We want the biaxial strain in the (111) plane at which SiC (zinc blende) has a density of 3.236 g/cm³, to within 0.008 g/cm³, and we find it with PBEsol calculations in SIESTA. Only -1, 0, +1 and +2 % are available as settings for the runs.

We start at 0 % and get 3.175 g/cm³.

Physics gives a clear hint here, since stretching a crystal usually lowers its density. As the value so far is too low, the next step is −1 %, which yields 3.232 g/cm³.

With this result inside the tolerance, the search is complete after two runs.